This section reports on a search among 11 crystals of three elements for one with a minimum direct gap of 1.0 eV, with a tolerance of 0.1 eV. Each candidate is calculated in turn with PBE+U in VASP 6.6.1.

Earlier calculations give the following values of the mean nearest-neighbour distance for the candidates.

```
candidate     structure  mean nearest-neighbour distance (Å)
MnGeO3              R-3                               1.9562
TiGeO4            F-43m                               1.7818
CoAgO2             R-3m                               1.9776
MgGeP2            I-42d                               2.4102
Pb3Te2S           P-3m1                               3.1498
GeC2O6             C222                               1.4339
K2LiSb             Cmcm                               3.1456
Li6ZnS4          P6_3mc                               2.3651
NaLuO2             R-3m                               2.3264
NbFeSb     half-Heusler                               2.5704
ZrMnO3              R-3                               2.0734
```

For crystals of three elements, a larger mean nearest-neighbour distance has mostly been accompanied by a smaller minimum direct gap in earlier results. This relation is used to direct the search. The first candidate is MgGeP2, whose minimum direct gap comes out as 1.5 eV. Because the result is too high, a candidate with a larger mean nearest-neighbour distance followed, namely NbFeSb with 2.5704 Å. The calculated value is 1.2 eV. Since the value exceeds the target, the next candidate was chosen with a larger mean nearest-neighbour distance. This is K2LiSb, at 3.1456 Å, and the result was 1.0 eV. This identifies the crystal sought, and no further candidates need to be examined.